### Searching crystals of space group Pm for a target minimum direct gap

Among 13 crystals of space group Pm, which one has a minimum direct gap of 2.8 eV, to within 0.1 eV? Each candidate is calculated in turn with PBEsol, using VASP. The table below lists the volume per atom of every candidate, taken from earlier calculations.

| candidate | volume per atom (Å³) |
|---|---|
| AlGa5Sb6 | 28.700 |
| Y2Br3Cl3 | 27.933 |
| La8Se3S3N4 | 24.377 |
| ZrSi5N8 | 11.475 |
| HfSi4GeN8 | 11.754 |
| Zn7HgTe8 | 28.716 |
| HfTiGe2O8 | 16.824 |
| TiSi2SnO8 | 9.521 |
| GeSn5N8 | 15.615 |
| CsNaH2O2 | 17.971 |
| ZnBe3O4 | 8.037 |
| GeSnS2 | 21.232 |
| ScAl3O6 | 14.607 |

In earlier results for crystals of space group Pm, crystals with a larger volume per atom have usually had a smaller minimum direct gap. The search makes use of this trend.

The first candidate is AlGa5Sb6, whose minimum direct gap comes out at 0.1 eV. This is too low, so the next candidate should have a smaller volume per atom: HfSi4GeN8, with 11.754 Å³. It gives 2.8 eV. That matches the target of 2.8 eV within the tolerance, and the search is complete after two runs.